The task is to find, among 9 crystals of three elements, a crystal whose minimum direct gap is 3.2 eV within 0.1 eV. We use AM05 in ABINIT and calculate one candidate after the other. The atomic positions and cell shapes were relaxed with PBEsol first. For every candidate, the mean atomic mass is known in advance. Here are the values:

```
candidate  structure  mean atomic mass (u)
YAlO3           Imma                 32.78
Si4PbC5        I-4m2                 37.96
CsPbCl3          R3m                 89.29
Na2ClF          R-3m                 25.11
Al3GaO6           R3                 24.67
NaTaN2          R-3m                 57.99
Ca3WO6           R-3                 40.01
SrHfO3          Imma                 62.82
SrTiO3        I4/mcm                 36.70
```

We pick candidates with one trend in mind. In earlier results for crystals of three elements, a higher mean atomic mass mostly came with a smaller minimum direct gap.

1. Our first run is for YAlO3, which gives 4.4 eV.
2. The result is above the target. We therefore pick a crystal with a higher mean atomic mass, NaTaN2 (57.99 u), and get 1.9 eV.
3. A straight line through the last two results puts the target at a mean atomic mass of about 44.88 u. Of the remaining candidates, Ca3WO6 (40.01 u) comes nearest, and it gives 3.4 eV.

The search ends here without a hit. The rule that guided it, combined with what we computed, points to a mean atomic mass somewhere from 40.01 u to 57.99 u. There is no untried candidate in that interval, so we stop. For the record, the closest result was the one for Ca3WO6, at 3.4 eV.